## Setting the biaxial strain in its plane so that NbSeS (single layer) has the required density of states near the Fermi level

The density of states near the Fermi level of NbSeS (single layer) is to be brought to 1.005 states/eV per atom, within 0.006 states/eV per atom, by choosing the biaxial strain in its plane. Each run is an AM05 calculation in SIESTA. The runs are restricted to -3, -1.5, 0, +1.5 and +3 %, and no other settings are available.

Starting at 0 %, the calculation gives 0.918 states/eV per atom. Since the result falls short of the target and one run gives no direction, we next try -3 % and obtain 0.886 states/eV per atom. Since the last step went the wrong way, +1.5 %, on the opposite side, is tried next, giving 0.957 states/eV per atom. A straight line through the two latest results meets the target near +4.5 %, so the next run is at +3 %: 1.005 states/eV per atom. That lies within the tolerance, and the search is complete after four runs.